We want to find the biaxial strain in the (001) plane at which Cs2Pb2Br3Cl3 (P-4m2) has a band gap of 2.25 eV, to within 0.01 eV, using HSE06@PBE in GPAW. Before these calculations, all structures were relaxed with PBEsol. The settings open to us are -1, 0, +1 and +2 %, and no runs are possible in between.

At 0 %, the first calculation yields 2.19 eV.

This is too low, and a single run does not tell us which way to go, so a second run is made at +2 %. It gives 2.30 eV.

Drawing a straight line through the last two results puts the target near +1.1 %, so we run at +1 %, the closest setting available, and get 2.25 eV.

This meets the tolerance, and the search is finished.

The runs discussed so far are summarised below, from first to last.

| strain (%) | band gap (eV) |
|---|---|
| 0 | 2.19 |
| 2 | 2.30 |
| 1 | 2.25 |